### LiV4BiO12 (P-1): finding the pressure that gives a chosen mean nearest-neighbour distance

The task is to find the pressure that gives LiV4BiO12 (P-1) a mean nearest-neighbour distance of 1.7890 Å, to within 0.0009 Å. The mean nearest-neighbour distance is calculated with LAK in VASP. Calculations can be run only at the settings 0, 2.5, 5, 7.5 and 10 GPa.

We begin at 0 GPa. The result is 1.7935 Å.

The value so far is too high. It is known that pressure usually brings the atoms closer together. The next setting is therefore 2.5 GPa, on the side this points to. It gives 1.7889 Å.

This lies within the tolerance. The search ends here.